The question is at which strain along [0001] under uniaxial stress the band gap of MgZn2CdO4 (R3m) reaches 0.346 eV, within 0.004 eV. Calculations with PBEsol in CP2K 2026.2 are used to answer it. Before these calculations, all structures had been relaxed with r2SCAN. No settings other than -2, -1, 0, +1 and +2 % can be run.

At 0 %, the first calculation gives 0.310 eV.

The value so far falls short of the target. To find the direction, a second run is made at −2 %, which gives 0.345 eV. The target of 0.346 eV is thus met within the tolerance. The search ends after two runs.